# Determination of the biaxial strain in the (001) plane yielding a specified density for RhBi2 (P2_1/c)

Calculations with r2SCAN in VASP were used to find the biaxial strain in the (001) plane at which RhBi2 (P2_1/c) attains a density of 11.990 g/cm³, within 0.040 g/cm³. Calculations can be performed only at the following settings: -3, -1.5, 0, +1.5 and +3 %.

At 0 %, the first calculation yielded 11.604 g/cm³. The result up to this point was too low. This, together with the fact that stretching a crystal usually lowers its density, led to −1.5 % being calculated next, and 11.808 g/cm³ was obtained. A straight line through the last two runs reaches the target at about −2.8 %. The nearest available setting, −3 %, gave 12.010 g/cm³. This lies within the tolerance, and the search was ended after three runs.